To find out at which share of Ti replaced by W the film height of TiTeSe (single layer) equals 3.495 Å within 0.005 Å, a series of PET-OMat-S runs was made in UPET. The available runs cover 0, 33.3, 66.7 and 100 %, and nothing in between or beyond.

At 0 %, the first result is 3.406 Å. At the end of the range, the first run gave a value that is too low. That leaves settings on one side only. Next is 66.7 %, which gives 3.468 Å. A linear estimate from the last two runs points to about 96 %. We use 100 %, the closest setting available, and get 3.498 Å. That result is within the tolerance, which ends the search.